Calculations with PBE in Quantum ESPRESSO are carried out at several values of the pressure until the effective hole mass of PbTiO3 (P4mm) lies within 0.009 mₑ of 0.488 mₑ. The available runs are limited to the settings 0, 4, 8 and 16 GPa.

A first run at 0 GPa gives 0.605 mₑ.

At the extreme setting used first, the value was too high. This leaves only the settings on one side to be tried. The run at 4 GPa gives 0.493 mₑ. That result lies within the tolerance, and the search is complete.